Suppose we need a crystal with a shear modulus of 76.16 GPa, within 2.00 GPa, from a set of 11 crystals of four elements. Calculations with PBEsol in VASP 6.6.1 are done for one candidate after another. The table below lists the formation energy of each candidate, taken from earlier calculations.

| candidate | formation energy (eV/atom) |
|---|---|
| Mg4TiSnO8 (F-43m) | -2.672 |
| HfNiRuSi2 (I-4m2) | -0.775 |
| TiAlCoCu (P4mm) | -0.373 |
| Al2GaInSb4 (P-42m) | -0.093 |
| In4SbAsP2 (P-42m) | -0.133 |
| ZrHfGe2O8 (P2) | -2.581 |
| Al2Ga4Sb3As3 (P3m1) | -0.211 |
| InBPN (P3m1) | -0.200 |
| RbAlC2O6 (R-3) | -2.028 |
| CuTeCN (P6_3mc) | 0.375 |
| Zn4TeSe2S (Pmm2) | -0.606 |

Earlier results help here. Among crystals of four elements, those whose formation energy is higher mostly have a shear modulus that is lower, and this guides the choice.

We begin with ZrHfGe2O8, which gives 53.21 GPa.

This is too low, so we turn to a crystal with a lower formation energy: Mg4TiSnO8, with -2.672 eV/atom. It gives 75.87 GPa.

This is the crystal that was sought, so the search ends here.